Biaxial strain in the (0001) plane as a route to a target volume per atom in Na6BiP (P-6m2)

Which biaxial strain in the (0001) plane gives Na6BiP (P-6m2) a volume per atom of 27.08 Å³, within 0.05 Å³, is determined here by calculations with r2SCAN in VASP 6.6.1. Runs could be performed at 0, +0.75, +1.5 and +2.25 % and at no other settings.

At 0 %, the first run yields 26.76 Å³. The value so far was too low. Since stretching a crystal usually gives it more volume, the next run moved to +0.75 %, which gave 27.08 Å³. That result is within the tolerance, and no further runs were needed.